The question is at which strain along [001] under uniaxial stress the mean nearest-neighbour distance of In2AsP (P-4m2) reaches 2.5990 Å, to within 0.0006 Å. Calculations with tblite at the GFN1-xTB level are used to answer it. Calculations are, however, available only at 0, +1.5, +3 and +4.5 %, so the answer must be drawn from these settings alone.

A first calculation at +4.5 % produces 2.6037 Å. Because stretching a crystal usually moves its atoms apart, a value that is too high indicates which side of the range to explore. The next run, at +1.5 %, yields 2.5971 Å. A linear estimate from the last two points places the target near +2.4 %, so the next run is at +3 %, the closest setting available. It gives 2.6001 Å. Between the neighbouring settings +1.5 % and +3 % the result passes through the target of 2.5990 Å, but neither setting brings it within the tolerance. The nearest result is that of +3 %, namely 2.6001 Å. Interpolating linearly, the target would be reached at approximately +2.5 %.

The calculations just described are summarised, run by run and in the order performed, in the following table.

```
strain (%)	mean nearest-neighbour distance (Å)
4.5	2.6037
1.5	2.5971
3	2.6001
```